Search over thickness of a film with (110) faces for a chosen mean nearest-neighbour distance of SrAg2 (Imma)

For SrAg2 (Imma), the thickness of a film with (110) faces is varied until the mean nearest-neighbour distance reaches 2.9658 Å within 0.0020 Å. All runs use PBE in VASP. Runs are available only at the following settings: 4.1, 6.2, 8.2 and 10.3 Å.

At 6.2 Å, the first run yields 2.9565 Å.

The result lies below the target. To find the direction, a second run at 8.2 Å is needed, and it gives 2.9603 Å.

Not far enough yet, so the search continues in the same direction to 10.3 Å, which gives 2.9653 Å.

The result matches the target 2.9658 Å within the tolerance, so no further runs are needed.